**Finding the pressure that gives Al2HgTe4 (I-4) a chosen lattice parameter c**

For Al2HgTe4 (I-4), the pressure is to be found at which the lattice parameter c comes to 11.6890 Å ± 0.0100 Å. Each setting is calculated with LDA in SIESTA. Calculations are available only at the following settings: 0, 1, 2 and 4 GPa.

Starting at 0 GPa, the result is 11.7568 Å.
The value so far is too high. Since pressure usually shortens the lattice parameters, the next run moves to 1 GPa, which gives 11.6859 Å.
With this the target of 11.6890 Å is met within the tolerance, and the search is complete.
Interpolation between the calculated points suggests that 11.6890 Å is met exactly at about 0.96 GPa.